This search varies the biaxial strain in the (100) plane for MnN (I4/mmm). The target is a density of states near the Fermi level of 0.521 states/eV per atom, give or take 0.004 states/eV per atom. The calculations use PBEsol in the unnamed plane-wave code. We can run at -2, -1, 0, +1 and +2 %. No other settings are possible.

At 0 %, the first run yields 0.542 states/eV per atom. This lies above the target. A second run at -2 % should show which way to go. It yields 0.592 states/eV per atom. A linear estimate from the last two runs points to about +0.8 %. We run at +1 %, the closest setting available. The result is 0.521 states/eV per atom. The result lies within the tolerance. No further runs are needed.